**On the share of Ba replaced by Sr required for a given longitudinal speed of sound of BaS (rock salt)**

The aim was a longitudinal speed of sound of 5.1 km/s for BaS (rock salt), to within 0.1 km/s, by adjusting the share of Ba replaced by Sr. The calculations used PET-OMAD-S in UPET 0.3.1. Runs are possible at 0, 25, 75 and 100 % and at no other settings.

At 75 %, the calculation gives 4.8 km/s. Too low, but with only one run the direction is unknown. A run at 0 % gave 4.2 km/s.

This took the value further from the target. A run on the other side, at 100 %, gave 5.0 km/s. The result is within the tolerance, which ends the search after three runs.

Below is a summary of every run mentioned above, listed in the order in which it was made.

\begin{tabular}{lr}
\hline
share replaced (\%) & longitudinal speed of sound (km/s) \\
\hline
75 & 4.8 \\
0 & 4.2 \\
100 & 5.0 \\
\hline
\end{tabular}